### Screening crystals that contain hafnium by formation energy

Which of 12 crystals that contain hafnium has a formation energy of -1.63 eV/atom, within 0.04 eV/atom? I calculated the formation energy for one candidate at a time, using PBE+D3(BJ) in VASP.

Previous calculations provide the mean nearest-neighbour distance for all candidates, as follows:

```
candidate	structure	mean nearest-neighbour distance (Å)
Hf2SnSe3S3	Cm	2.589
HfSe2	P2_1/c	2.661
ZrHf2SnSe8	P2/m	2.683
Hf2TiTa2Se10	P3m1	2.613
HfTiS4	P-3m1	2.477
ZrHf2TiCl12	P-31m	2.492
HfVS4	P2/m	2.411
Hf3PtS8	P2/m	2.485
HfSiTe	P4/nmm	2.746
HfTiCl8	P2	2.317
Hf2Te2SeS	Pm	2.667
HfVPtTe6	P3m1	2.756
```

Earlier results for crystals that contain hafnium point to a rule that holds for most of them: a larger mean nearest-neighbour distance goes with a higher formation energy. The candidates were picked on that basis. I started with Hf2TiTa2Se10. Its formation energy comes out as -1.05 eV/atom. Above the target. HfVS4 has a smaller mean nearest-neighbour distance, 2.411 Å, and gives -1.26 eV/atom. Since the value is too high, the next choice is HfTiCl8, whose mean nearest-neighbour distance is smaller at 2.317 Å. The result is -1.80 eV/atom. The search is finished without a match. Going by the results so far and the rule that guided the search, the mean nearest-neighbour distance of the wanted crystal should lie between 2.317 Å and 2.411 Å, and none of the untried candidates lies in that range. The closest result was that of HfTiCl8, at -1.80 eV/atom. This took three runs in total.